At what pressure does the lattice parameter a of InCu (R-3m) reach 2.9216 Å, to within 0.0100 Å? In this example we answer that question with r2SCAN calculations in VASP. You cannot pick any setting you like, though. A run can be carried out at 0, 5, 10, 15 and 20 GPa only.

We begin at 0 GPa, which gives 3.1306 Å.

With the value currently too high, we can use the fact that pressure usually shortens the lattice parameters. This points us to 10 GPa, which gives 3.0101 Å.

Fitting a straight line to the last two runs puts the target at about 17.3 GPa. Running at the nearest available setting, 15 GPa, we obtain 2.9615 Å.

If we draw a straight line through the last two results, it meets the target at roughly 19.1 GPa. We therefore run at 20 GPa, the closest available setting, and get 2.9235 Å.

This is within the tolerance, so the search ends here.